Target mean nearest-neighbour distance: candidates among crystals of space group R3m

The task is to find a mean nearest-neighbour distance of 1.9503 Å, within 0.0400 Å, among 13 crystals of space group R3m. Candidates are calculated one at a time using PBEsol in VASP. The known mean atomic mass of all candidates is listed in the following table.

```
candidate,mean atomic mass (u)
Ge3PbTe4,116.9
MgCd4Te5,111.2
ZnAlAsSe,61.6
NiSe,68.8
CdGeN2,53.3
GaB3SbN3,33.2
CsLiTa2O6,59.8
Si13Ge,31.3
Al2In5Sb2As5,89.0
Ge5Sn2C,76.6
YScIn2N4,52.4
Zn3Cd2Te2Se3,91.3
MnInO3,43.6
```

The choice is guided by earlier results for crystals of space group R3m: where the mean atomic mass is higher, the mean nearest-neighbour distance is mostly larger as well.

The first candidate is GaB3SbN3, and its mean nearest-neighbour distance comes out as 1.5979 Å.

To raise the value, the next candidate has a higher mean atomic mass. This is ZnAlAsSe at 61.6 u, giving 2.4289 Å.

From the last two results, a linear estimate points to a mean atomic mass of roughly 45.2 u. Among those left, MnInO3 is closest with 43.6 u. It returns 1.9759 Å.

This crystal falls within the tolerance and is therefore the match. The search took three runs.